### Searching among crystals of space group C222 for a prescribed minimum direct gap

To identify which of 9 crystals of space group C222 reaches a minimum direct gap of 4.75 eV within 0.20 eV, the minimum direct gap is calculated candidate by candidate with PBEsol as implemented in GPAW 26.7.0. The crystal structures had previously been relaxed with r2SCAN. Each candidate's mean atomic mass, already known, is given in the table below.

```
candidate,mean atomic mass (u)
Si2GeO6,25.0
ZnBe2Cl6,32.9
Zn3Te2Se,88.4
ZnBe2H6,9.9
ZnBe2Br6,62.5
ZnCd3PbTe4Se,119.9
ZnBe2F6,21.9
Ge2SnO6,40.0
ZrHfTi2O8,41.1
```

Earlier results for crystals of space group C222 show that those with a higher mean atomic mass mostly have a smaller minimum direct gap. This trend was used to guide the choice of candidates. For ZnBe2F6, the first crystal calculated, the minimum direct gap comes out as 5.99 eV. To lower the result, a crystal with a higher mean atomic mass is selected: ZrHfTi2O8 (41.1 u). Its calculation yields 2.25 eV. From a straight line through the last two points, the target is expected near a mean atomic mass of 28.3 u. Among those remaining, Si2GeO6 (25.0 u) is nearest, and its calculation gives 4.83 eV. This crystal meets the target within the tolerance and is thus the one being looked for.